Search over the share of C replaced by B for a desired volume per atom of NbV2C3 (P-3m1)

This search looks for the share of C replaced by B that brings the volume per atom of NbV2C3 (P-3m1) to 10.1 Å³, with a tolerance of 0.1 Å³, using PBE calculations run in VASP 6.6.1. Only the settings 0, 33.3, 66.7 and 100 % were available for the runs.

At 100 %, the starting point, the result is 10.7 Å³. The starting setting was at one end of the range, and the value it produced is too high. This leaves only settings on one side to try. We therefore continue with 33.3 %, which yields 10.1 Å³. The result is close enough to the target of 10.1 Å³, and the search stops after two runs.